## Exercise: screening crystals of space group R32 for a chosen minimum direct gap

In this exercise I search 11 crystals of space group R32 for a minimum direct gap of 4.0 eV, within 0.1 eV, calculating one candidate at a time with PBE in GPAW. Before these calculations, I relaxed the crystal structures with a different method, PBEsol. Below is the mean atomic mass of all candidates, known before the search.

```
candidate	mean atomic mass (u)
Sc2SnPbO6	51.2
GaInS3	56.1
ZrAl2PbO6	44.8
RbBe2BO3F2	22.3
KLiTa2O6	50.4
LaYSc2O6	41.4
La2ZrPbO6	67.2
RbLiTa2O6	55.0
AlGaO3	28.9
NaLiTa2O6	48.8
SrLa2TiO6	50.9
```

For crystals of space group R32, a higher mean atomic mass has mostly gone with a smaller minimum direct gap in earlier results, and this guides my choice.

I begin the search with SrLa2TiO6 and obtain 2.3 eV. The result is below the target. I therefore choose LaYSc2O6, with a lower mean atomic mass of 41.4 u, and get 4.0 eV. With this result I have found the crystal I was looking for.